At what biaxial strain in the plane normal to [111] does Ir (fcc) reach a volume per atom of 14.34 Å³, to within 0.04 Å³? To find out, we run PBEsol calculations in the unnamed plane-wave code at several settings. The set of settings that can be run is fixed to -2.5, -2.08, -1.67, -1.25, -0.83, -0.42, 0, +0.83, +1.25, +1.67, +2.08 and +2.5 %.

To begin, we calculate at 0 %. The result is 14.06 Å³. Running +0.83 % next gives 14.23 Å³. This setting was chosen because the value was too low and stretching a crystal usually gives it more volume.

A straight line through the last two runs reaches the target at about +1.37 %. The nearest available setting is +1.25 %, which gives 14.32 Å³. The result falls within the tolerance, which completes the search.